**Selection among crystals that contain gallium by band gap**

The search covers 10 crystals that contain gallium. Target: a band gap of 4.80 eV, tolerance 0.10 eV. Each candidate is calculated separately with HISS+SOC in the unnamed code. Each candidate's mean atomic mass is available in advance, as listed:

```
candidate        structure  mean atomic mass (u)
Al5GaIn2Sb4As4          P1                 76.31
Al3Ga2InP6            P3m1                 43.42
LiGaS2               I-42d                 35.20
LiGaSeS         I2_12_12_1                 46.92
Al2Ga2GeSb2Te           C2                 79.64
NbGaN2                P3m1                 47.66
Al3Ga2InAs6           P3m1                 65.40
Li2Ga2SeS3              C2                 41.06
GaCuS2               I-42d                 49.35
Al5Ga2InSb4As4          P1                 73.49
```

Within crystals that contain gallium, earlier results link a higher mean atomic mass to a smaller band gap in most cases. The selection relies on this.

Starting with Li2Ga2SeS3, the calculated band gap is 4.49 eV. Since the value falls short of the target, LiGaS2 is chosen next for its lower mean atomic mass of 35.20 u. Result: 4.86 eV. This crystal is the one sought. The search is complete.